Shear strain between [001] and [110] as a means of setting the maximum zone-centre phonon frequency without LO shift of C (diamond)

For C (diamond), the shear strain between [001] and [110] is sought that yields a maximum zone-centre phonon frequency without LO shift of 1366.84 cm⁻¹, with a tolerance of 2.00 cm⁻¹. Answers are obtained from LDA calculations carried out with the unnamed code. In the present work, only the settings 0, +1.12, +2.25 and +3.38 % were accessible to calculation.

At 0 %, the first result is 1322.72 cm⁻¹. A result that is too low at the outermost setting leaves only one direction open. The subsequent run therefore used +1.12 %, for which the value was 1337.76 cm⁻¹. A linear estimate based on the last two runs places the target near +3.3 %. The closest available setting is +3.38 %, which yields 1367.05 cm⁻¹. This value lies within the tolerance, and the search therefore ends after three runs.